Which of 9 crystals that contain tin has a mean nearest-neighbour distance of 2.1821 Å, within 0.0500 Å? The mean nearest-neighbour distance is determined for one candidate at a time with VASP using rSCAN. Each candidate's mean atomic mass, known from the outset, is collected in the table that follows.

| candidate | structure | mean atomic mass (u) |
|---|---|---|
| Si3Sn | Fmm2 | 50.74 |
| La2Au2GeSn | P3m1 | 143.85 |
| Ge3Sn3N8 | R-3m | 49.01 |
| Cs2SnI6 | Fm-3m | 127.33 |
| Si5Ge3SnC3 | P3m1 | 42.75 |
| AuSn3 | Cu3Au type | 138.28 |
| Ti2SnPbO6 | R-3 | 51.76 |
| Si3GeSn4 | Pmm2 | 78.97 |
| Sn4PbTe5 | I4/mmm | 132.00 |

Among crystals that contain tin, earlier results indicate that a higher mean atomic mass mostly goes together with a larger mean nearest-neighbour distance, which served as a guide in selecting the next candidate.

The first calculation, for AuSn3, returns 3.2580 Å. The value lies above the target, which points to a candidate whose mean atomic mass is lower. For Ti2SnPbO6, with 51.76 u, the result is 2.0012 Å. Because the last value is too low, Si3GeSn4 is chosen next for its higher mean atomic mass of 78.97 u, yielding 2.5750 Å. After three runs, the search ends without a match. Both the accumulated results and the selection rule point to a mean atomic mass between 51.76 u and 78.97 u for the sought crystal, but no remaining candidate lies in this range, and the nearest result, 2.0012 Å, belongs to Ti2SnPbO6.